The task is to find which of 10 crystals that contain cobalt has a maximum zone-centre phonon frequency without LO shift of 157.32 cm⁻¹, within 20.00 cm⁻¹. The maximum zone-centre phonon frequency without LO shift is computed with PBE in VASP 6.6.1, one candidate at a time.

The mean atomic mass is already known for every candidate and is listed below.

| candidate | structure | mean atomic mass (u) |
|---|---|---|
| ZrCo | CsCl type | 75 |
| CoAuAs2 | P-3m1 | 101 |
| HfCo | CsCl type | 119 |
| Li2TaCo3O8 | R-3m | 36 |
| Al2CoNi | I4/mmm | 43 |
| Co2PdPt | Pmmm | 105 |
| TaCo2Ir | P4/mmm | 123 |
| CoGe | CsCl type | 66 |
| TiCo | CsCl type | 53 |
| LiCoO2 | R-3m | 24 |

Earlier results for crystals that contain cobalt show that those with a higher mean atomic mass mostly have a lower maximum zone-centre phonon frequency without LO shift. We use this to guide the choice of the next candidate.

Run 1: CoAuAs2, giving 206.45 cm⁻¹.

Since the value is too high, the next choice is HfCo, whose mean atomic mass of 119 u is higher. It yields 169.93 cm⁻¹.

This is close enough to the target, and the search among the candidates ends here after two runs.